**Which thickness of a film with (11-20) faces brings the mean nearest-neighbour distance of MoC (WC type) to its target value**

The question for this part of the work was at what thickness of a film with (11-20) faces the mean nearest-neighbour distance of MoC (WC type) comes to 2.116 Å, within 0.002 Å. We answered it with PBE calculations in VASP. The calculations could only be carried out at 5.8, 7.3, 8.8 and 10.2 Å, so the answer has to be read from these settings.

The search opened with a run at 5.8 Å, which gave 2.092 Å. Since the first result was too low and had come from a setting at the edge of the range, every remaining candidate lay on a single side of it. The search moved to 8.8 Å, and this run gave 2.129 Å.

Since the results at 5.8 Å and 8.8 Å bracket the target, the next run was placed at 7.3 Å, in between, and gave 2.117 Å. That is close enough to the target of 2.116 Å, and no further runs were needed.